# Selecting from films with (100) faces that contain nitrogen by density of states near the Fermi level

We seek, among 8 films with (100) faces that contain nitrogen, one with a density of states near the Fermi level of 0.41 states/eV per atom (tolerance 0.01 states/eV per atom). Candidates are calculated one by one with r2SCAN in VASP. From earlier calculations, the mean nearest-neighbour distances of the candidates are as follows.

| candidate | crystal structure | film | mean nearest-neighbour distance (Å) |
|---|---|---|---|
| ZrHf5N6(100) | C2/m | 20.3 Å | 2.21 |
| ZrTiN(100) | Pmn2_1 | 7.9 Å | 2.06 |
| WMoN(100) | I-4m2 | 6.3 Å | 2.09 |
| HfTiN2(100) | C2/m | 13.9 Å | 2.09 |
| ZrHf3Ti2N6(100) | C2/m | 14.1 Å | 2.15 |
| La2BiN(100) | P4/nmm | 7.2 Å | 2.59 |
| Hf6CN5(100) | C2/m | 6.8 Å | 2.20 |
| Ti5MoN6(100) | C2/m | 8.9 Å | 2.05 |

For films with (100) faces that contain nitrogen, earlier results show the density of states near the Fermi level is mostly lower where the mean nearest-neighbour distance is larger. That points the way.

1. Candidate 1 is ZrHf5N6(100), with a density of states near the Fermi level of 0.30 states/eV per atom.
2. Too low, so WMoN(100) is tried next, with its smaller mean nearest-neighbour distance of 2.09 Å. Result: 0.51 states/eV per atom.
3. A straight line through the last two results puts the target at a mean nearest-neighbour distance of about 2.15 Å. Of those left, ZrHf3Ti2N6(100) is nearest (2.15 Å) and gives 0.41 states/eV per atom.

This is the crystal we were looking for, so the search ends here.